For WSi2 (I4/mmm), the aim is to locate the pressure at which the Drude plasma energy equals 2.77 eV within 0.01 eV. The runs below were done with PBE in VASP 6.6.1. For this question the available runs cover 0, 2, 4, 6 and 8 GPa only.

A first calculation at 0 GPa returns 2.70 eV.

The opening run sat at the end of the available range and fell short of the target. Only one direction is left to try, so 4 GPa follows, with a result of 2.77 eV.

The value is close enough to the target of 2.77 eV, which ends the search after two runs.